### Tuning the volume per atom of GaCuSe2 (I-42d) by biaxial strain in the (001) plane

The question is at which biaxial strain in the (001) plane the volume per atom of GaCuSe2 (I-42d) reaches 21.93 Å³, within 0.03 Å³. Calculations with PBEsol in GPAW 26.7.0 answer it. Each run must use one of the settings -1.2, 0, +1.2 and +2.4 %.

Run one is at 0 %. It gives 21.71 Å³. It is known that stretching a crystal usually gives it more volume. The value reached so far is too low. The next run therefore uses +2.4 %. Its result is 22.09 Å³. A straight line through the last two runs reaches the target at about +1.4 %. The nearest available setting is +1.2 %. It gives 21.91 Å³. This value counts as a match for the target of 21.93 Å³. The search ends here.